# Search for the share of S replaced by Te that gives CaS (rock salt) a target mean nearest-neighbour distance

At which share of S replaced by Te does CaS (rock salt) have a mean nearest-neighbour distance of 3.149 Å? A deviation of up to 0.020 Å is accepted. The search uses PET-OMAD-S calculations run in UPET. Runs are possible only at the following settings: 0, 25, 50, 75 and 100 %.

Run 1: 50 %. Result: 2.998 Å.

This value is too low. One run does not show which way to go. A second run is therefore made at 25 %. It gives 2.914 Å.

A straight line through the last two runs reaches the target at about 95 %. The nearest available setting is 100 %. It gives 3.146 Å.

The condition is fulfilled. No further runs are needed.